Matching a chosen band gap among crystals that contain arsenic: a worked exercise

The task is to find, among 10 crystals that contain arsenic, a crystal with a band gap of 0.674 eV, within 0.060 eV. The band gap is computed for one candidate after another, using RPBE in ABINIT 10.8.3. The crystal structures were relaxed beforehand with PBEsol.

Each candidate's mean atomic mass is given below. These values are known before the search begins.

```
candidate  structure  mean atomic mass (u)
Al4As3P           Pm                    45
Na3As2PI2       Fmm2                    63
Ga4As3P           Pm                    67
Al4Sb3As          Cm                    69
Ga2InAs3       I-4m2                    80
Al3SbAs2        P3m1                    59
Al2SbAs        P-4m2                    63
Ga4AsP3          R3m                    56
GaInAs2        P-4m2                    84
Ga4Sb3As         R3m                    90
```

Earlier results for crystals that contain arsenic show a trend. Those with a higher mean atomic mass mostly have a smaller band gap. We use this to guide the choice. The search begins with Na3As2PI2, which gives 1.138 eV. We are above the target. We therefore move to a higher mean atomic mass. The candidate Ga2InAs3 has 80 u and gives 0.185 eV. We draw a straight line through the last two results. It reaches the target near a mean atomic mass of 71 u. The closest candidate left is Al4Sb3As (69 u), which gives 0.902 eV. Consider the range that the search rule and the earlier results allow. The wanted mean atomic mass lies between 69 u and 80 u. We check the untried candidates against this range. None of them falls inside it. The best result remains 0.902 eV, obtained for Al4Sb3As.